### Pt3Se4S2 (single layer): finding the share of Se replaced by Te for a given lattice parameter b

Target: a lattice parameter b of 19.710 Å for Pt3Se4S2 (single layer), within 0.040 Å. Variable: share of Se replaced by Te. Method: PBEsol in VASP. The calculations can be done at 0, 25, 50, 75 and 100 % and at no other setting.

The search begins at 25 %, with a result of 19.095 Å.

This is too low. One run does not show the direction. A second run at 50 % gives 19.259 Å.

The last step went the right way but not far enough. The next run is at 100 %, further on. It gives 19.719 Å.

The result is close enough to the target 19.710 Å. No further run is needed.